At which biaxial strain in the (010) plane does the volume per atom of NbMoAs2 (Pmm2) come to 16.75 Å³, within 0.03 Å³? This question is addressed by PET-OMAD-S calculations performed with UPET. The search is restricted to the discrete settings 0, +1, +2 and +3 %.

A first run is performed at 0 % and gives 16.39 Å³.

The result to date is too low. It is established that stretching a crystal usually gives it more volume, so the search continues with +2 %, for which a value of 16.77 Å³ is obtained. This value meets the target within the tolerance, and no further calculations are required.